Calculations with PBEsol in VASP are used to track down the share of Nb replaced by Ta at which the volume per atom of Nb (bcc) comes to 17.619 Å³, allowing a margin of 0.010 Å³. Because runs can only be performed at 0, 25, 50, 75 and 100 %, the question comes down to choosing among these settings.

The first run, at 0 %, gives 17.468 Å³.

Since the opening run was already at an extreme setting and fell short, the search could only move in one direction from there. It turned next to 25 %, which yields 17.524 Å³.

A straight line through the last two runs reaches the target at about 67 %. The nearest available setting is 75 %, which gives 17.622 Å³.

The result sits close enough to the target to count as a hit, and the search finishes after three runs.

For reference, all of these runs are collected here in the sequence in which they were made.

| share replaced (%) | volume per atom (Å³) |
|---|---|
| 0 | 17.468 |
| 25 | 17.524 |
| 75 | 17.622 |